The question was which of 9 films that contain magnesium has an ionisation energy of 3.307 eV, within 0.040 eV. I calculated the ionisation energy one candidate at a time with PBE in GPAW 26.7.0. For each candidate, the band gap is known from previous calculations:

\begin{tabular}{lrrr}
\hline
candidate & crystal structure & film & band gap (eV) \\
\hline
Mg3CdO4(010) & C2/m & 7.7 Å & 0.848 \\
MgZnSeS(11-20) & P3m1 & 4.1 Å & 3.083 \\
MgSnN2(11-20) & P3m1 & 3.5 Å & 1.240 \\
MgS(001) & rock salt & 15.5 Å & 2.798 \\
Mg2Sn(111) & antifluorite & 15.7 Å & 0.175 \\
Mg4CdO5(010) & Immm & 8.8 Å & 2.114 \\
MgPbSeS(11-20) & R3m & 8.1 Å & 1.919 \\
MgZnCd2Te4(010) & Cm & 6.9 Å & 1.705 \\
LiMgH3(11-20) & R3c & 5.0 Å & 2.992 \\
\hline
\end{tabular}

For films that contain magnesium, previous results suggest that the band gap and the ionisation energy mostly rise together. Candidates with a larger band gap should therefore have a higher ionisation energy, and I chose on that basis. The first candidate was Mg4CdO5(010), and its ionisation energy came out as 4.992 eV. Since the result was too high, I moved to a crystal with a smaller band gap, Mg2Sn(111) (0.175 eV), and got 3.333 eV. This one fits, and the search ended after two runs.